We want the mean nearest-neighbour distance of ZnIn4CdO8 (F-43m) to be 2.1177 Å, within 0.0010 Å. The question is which biaxial strain in the (110) plane gives this. Calculations with PBEsol in VASP answer it. The allowed settings are -1, 0, +1 and +2 %. We cannot run a calculation at any other setting.

The first run is at 0 %. It gives 2.1279 Å.

We have a value that is too high. It is known that stretching a crystal usually moves its atoms apart. This points to -1 % as the next setting. That run gives 2.1172 Å.

This value is close enough to the target of 2.1177 Å. The search stops here.